Aim: to find the share of B replaced by Ga at which the lattice parameter a of BP (zinc blende) reaches 5.1265 Å, within 0.1000 Å. Method: PBE calculations in GPAW. Only the settings 0, 25, 75 and 100 % are available for the calculations.

Run 1, at 0 %, gives 4.5510 Å. Since the result at the extreme setting was already too low, the search continues on the one remaining side with 75 %, which gives 5.2982 Å. Since the target falls between the values at 0 % and 75 %, 25 % is chosen next and yields 4.8178 Å. At this point the search stops without success. The results for the adjacent settings 25 % and 75 % lie on either side of the target of 5.1265 Å, but neither is within the tolerance. Setting 75 % is the closer, with 5.2982 Å. Drawing a straight line between the two results gives about 57 % for the target.